Screening films that contain sulfur for a given ionisation energy

Among 11 films that contain sulfur, which reaches an ionisation energy of 6.177 eV to within 0.090 eV? Calculations with the unnamed plane-wave code at the r2SCAN level, one crystal at a time, decide it. The table lists the band gap of each candidate, taken from earlier calculations.

```
candidate,crystal structure,film,band gap (eV)
ZnBe3Te2S2(11-20),R3m,5.8 Å,1.981
PbSO3(010),P2_1/m,8.0 Å,2.892
Cd2HgSeS2(010),Cm,4.1 Å,2.045
Li2SO4(100),P2_1/c,8.1 Å,6.694
CaSO4(100),Cmcm,10.5 Å,6.420
Mg2CdSeS2(100),Cmc2_1,12.3 Å,3.125
ZnAlPS(11-20),–,"13 Å, P at the surface",2.169
Si2SO3(100),–,"8 Å, S at the surface",1.066
CdHgTeS(11-20),R3m,6.5 Å,1.280
Mg6Se5S(010),C2/m,17.2 Å,1.754
BaTiS4(001),C2/c,11.1 Å,1.550
```

The choice is guided by earlier results for films that contain sulfur: where the band gap is larger, the ionisation energy is mostly higher.

Starting with Cd2HgSeS2(010), the ionisation energy comes out as 5.971 eV.

Too low. Next is ZnAlPS(11-20), with the larger band gap of 2.169 eV, giving 6.050 eV.

Below the target, hence Mg2CdSeS2(100) next, whose band gap of 3.125 eV is larger. Result: 6.440 eV.

By a straight line through the last two results, the target lies at a band gap of about 2.480 eV. The closest remaining crystal, PbSO3(010) (2.892 eV), gives 6.175 eV.

The result is within tolerance, so this is the crystal sought, and the search ends after four runs.